Band gap of SrZrO3 (cubic perovskite) as a function of biaxial strain in the (111) plane

The aim is to find the biaxial strain in the (111) plane at which the band gap of SrZrO3 (cubic perovskite) reaches 3.05 eV, within 0.02 eV. Calculations with PBE in VASP 6.6.1 are used to answer this. Calculations are available only at 0, +1, +2 and +3 %, so the question can be answered only for these settings.

At 0 %, the initial calculation yields 3.31 eV. Because the opening run at the extreme end of the range already produced a value above the target, the search could move in one direction only. At +2 % the result was 3.04 eV. With this value inside the tolerance, no further runs are needed.